**Searching among crystals of space group P4/mmm that contain nitrogen for a chosen shear modulus**

The search covers 11 crystals of space group P4/mmm that contain nitrogen. The target is a shear modulus of 92.49 GPa with a tolerance of 3.00 GPa, and each candidate is calculated singly with PBE in VASP. The table below lists the formation energy for each candidate. These values come from earlier calculations.

| candidate | formation energy (eV/atom) |
|---|---|
| Nb2SiN | -0.165 |
| Sc3InN4 | -1.326 |
| HfVN2 | -1.321 |
| Sc3GaN4 | -1.395 |
| Mg6Zn2BN | -0.029 |
| ScInN2 | -0.733 |
| YScN2 | -1.745 |
| Nb2CN | -0.821 |
| ZrHfCN | -1.405 |
| HfSiCN | -0.409 |
| Sc3AlN4 | -1.650 |

Earlier results for crystals of space group P4/mmm that contain nitrogen show that the formation energy and the shear modulus mostly move in opposite directions. This trend guides the choice of candidates.

1. First, Mg6Zn2BN is examined. Its shear modulus is 31.04 GPa.
2. The value falls short of the target, so the search moves to a lower formation energy. The next candidate, ScInN2, has -0.733 eV/atom. It yields 111.47 GPa.
3. A linear estimate from the last two results places the target near a formation energy of -0.567 eV/atom. The closest remaining candidate is HfSiCN, at -0.409 eV/atom. Its result is 111.13 GPa.
4. The value exceeds the target, so the search moves to a higher formation energy. The next candidate, Nb2SiN, has -0.165 eV/atom. It yields 94.53 GPa.

With this result the sought crystal is found. The search is complete.